**Finding the pressure that gives Li2Cd2AsN (R3m) a chosen lattice parameter c**

At what pressure does the lattice parameter c of Li2Cd2AsN (R3m) come to 19.234 Å, give or take 0.050 Å? This search answers the question with PBE calculations run in SIESTA. Runs are available at 0, 5, 10 and 15 GPa and at no other settings.

We begin at 0 GPa and obtain 20.100 Å. The value obtained so far is too high. Since pressure usually shortens the lattice parameters, the next run uses 10 GPa, which gives 19.394 Å.

The last step went the right way but not far enough, so the next run is at 15 GPa, further on. It gives 19.124 Å. The target of 19.234 Å is bracketed by the results of the adjacent settings 10 GPa and 15 GPa, and neither result lies within the tolerance. This ends the search without a match. The best available is 15 GPa, with 19.124 Å, while a straight line between the two results gives about 13.0 GPa as the setting that would reach the target.

All runs discussed so far are collected in the following table, in the order they were carried out.

| pressure (GPa) | c (Å) |
|---|---|
| 0 | 20.100 |
| 10 | 19.394 |
| 15 | 19.124 |